Identification among crystals of space group R3m of a crystal with a given maximum atomic spin moment

The aim is to identify, among 11 crystals of space group R3m, one whose maximum atomic spin moment equals 1.69 μB within 0.10 μB. Each candidate is calculated separately in Quantum ESPRESSO 7.5 using LDA. Relaxation of the crystal structures had been carried out beforehand with PBEsol. Earlier calculations provide the density of states near the Fermi level for every candidate, as given in the following table.

```
candidate   DOS within 0.2 eV of the Fermi level (states/eV per atom)
AlFeAs2Se6                                                        0.6
Co2NiCu2                                                          0.8
AlFeAs2S6                                                         0.5
Co2NiCu                                                           0.9
CoHgO2                                                            0.7
ZrHf2Cr2N5                                                        0.4
Mn2NiPdSb2                                                        0.3
Mn2NiAuSb2                                                        0.3
Ni2PdPt                                                           1.6
FeNi2Pd                                                           1.2
AlFe3N4                                                           0.7
```

Previous results for crystals of space group R3m suggest that the maximum atomic spin moment is mostly smaller when the density of states near the Fermi level is higher, and the candidates are chosen accordingly.

The first candidate is Mn2NiAuSb2, whose maximum atomic spin moment comes out as 3.80 μB.

With the value too high, Co2NiCu is chosen next for its higher density of states near the Fermi level of 0.9 states/eV per atom. The calculation returns 1.64 μB.

This lies within the tolerance around the target of 1.69 μB, so this crystal is the one sought. The search required two runs.